Among 11 crystals of space group P3m1 that contain tin, we looked for one with a shear modulus of 41.56 GPa, within 1.00 GPa. The shear modulus was calculated with PET-MAD-S 1.6 in UPET 0.3.1, candidate by candidate.

Each candidate had a mean nearest-neighbour distance from previous calculations. These values are listed below.

```
candidate   mean nearest-neighbour distance (Å)
CdSnPbTe3                                 3.135
InAg9SnBi                                 2.962
Ti2GeSnC2                                 2.120
CuAuPd2Sn                                 2.605
Si6SnC9                                   1.818
La2Au2GeSn                                2.868
Ge2SnPb3                                  2.773
GeSn2Te2Se                                2.912
Zr4Ge3Sn                                  2.702
Ge11Sn                                    2.481
Sn5PbC6                                   2.193
```

Among crystals of space group P3m1 that contain tin, a larger mean nearest-neighbour distance had mostly gone with a lower shear modulus in earlier results. We used this to choose.

The first candidate was InAg9SnBi. Its shear modulus came out as 16.48 GPa. Too low. The next candidate needed a smaller mean nearest-neighbour distance. Ge11Sn had 2.481 Å and gave 34.49 GPa. A linear estimate placed the target at a mean nearest-neighbour distance of about 2.292 Å. Among the remaining crystals, Sn5PbC6 was closest at 2.193 Å. It came out at 80.55 GPa. The target window for mean nearest-neighbour distance was set at 2.193 Å to 2.481 Å. It followed from the earlier results and the rule that guided the search. No candidate left untried had a mean nearest-neighbour distance inside it. The nearest value was Ge11Sn's, 34.49 GPa. The search ended there.